The question is which share of Te replaced by S gives ZrVTe8 (P422) a formation energy of −0.73 eV/atom, allowing a deviation of 0.02 eV/atom. I answer it with GPAW 26.7.0, at the PBEsol level. The available settings are limited to 0, 62.5, 87.5 and 100 %. No other settings can be run.

At 0 % the result is −0.40 eV/atom. I began at an extreme setting, and the value came out too high. That leaves the settings on a single side, and of these I take 62.5 % next. The result is −0.59 eV/atom. I keep going the same way, to 87.5 %, since the last step did not go far enough. It yields −0.68 eV/atom. That moved toward the target without reaching it. I continue in the same direction to 100 % and get −0.73 eV/atom. With this value inside the tolerance, the search is complete after four runs.

The table below gathers every run from this entry, in the order I carried them out.

| share replaced (%) | formation energy (eV/atom) |
|---|---|
| 0 | −0.40 |
| 62.5 | −0.59 |
| 87.5 | −0.68 |
| 100 | −0.73 |